## Finding the biaxial strain in the (001) plane that gives Ge4TeSe2S (Pm) its target band gap

This memo tracks a search: for Ge4TeSe2S (Pm), what biaxial strain in the (001) plane brings the band gap to 1.81 eV within 0.02 eV? Each run uses PBE0@PBE in GPAW. All structures used here come from an earlier relaxation with rev-vdW-DF2. Keep in mind that the calculations can only be done at -2, -1, 0, +1 and +2 %.

We start at 0 % and get 1.75 eV. That is too low, and one run does not show which way to move, so the second run goes at −2 %. It gives 1.26 eV. The step took us further from the target, so next is +1 %, on the opposite side. It comes out at 1.81 eV. That result is within the tolerance, which wraps up the search after three runs.